Finding the biaxial strain in the (001) plane that gives Pd3PtSiGe3 (Pm) a chosen volume per atom

What biaxial strain in the (001) plane brings the volume per atom of Pd3PtSiGe3 (Pm) to 16.21 Å³? We accept anything within 0.03 Å³ and find it with PET-MAD-S 1.6 calculations in UPET 0.3.1. The list of possible settings is short: -2, -1, 0, +1 and +2 %. Nothing outside that list can be run.

Starting at 0 %, we get 15.92 Å³.

The result is too low. It helps to recall that stretching a crystal usually gives it more volume. Following that, we try +2 %, which gives 16.22 Å³. This is close enough to 16.21 Å³, and we can stop after two runs.